Out of 11 crystals of three elements, I looked for one with an effective electron mass of 0.234 mₑ, within 0.020 mₑ. Each candidate was calculated in turn using LDA in PySCF 2.15.1. All structures had first been relaxed with r2SCAN+D3(BJ), and these relaxed structures were then used for the calculations.

The following table shows the band gap of each candidate, which was obtained in earlier calculations.

```
candidate  structure  band gap (eV)
Sn3Se2S4         P-1          0.875
WSeS          P6_3mc          0.898
ScInSe3         P3m1          0.976
BiSb3S6           Cm          0.831
HfSnCl8          P-1          2.231
As3PS6            Pm          0.470
Sb4Se3S3      Pmc2_1          0.826
Sn3Se4S2       P-3m1          0.486
W4Se5S3         P3m1          0.677
BiSbS3            Cm          0.680
WMoSe4         P-6m2          0.848
```

In earlier results for crystals of three elements, the band gap and the effective electron mass mostly rise together, with a larger band gap going with a larger effective electron mass, and this guided the choice.

The calculation for Sb4Se3S3, the first candidate, gives 0.340 mₑ. Since the result is too high, I moved to BiSbS3, whose band gap is smaller at 0.680 eV, and this gives 0.235 mₑ. This is close enough to 0.234 mₑ to meet the tolerance, so this crystal is the one that was wanted.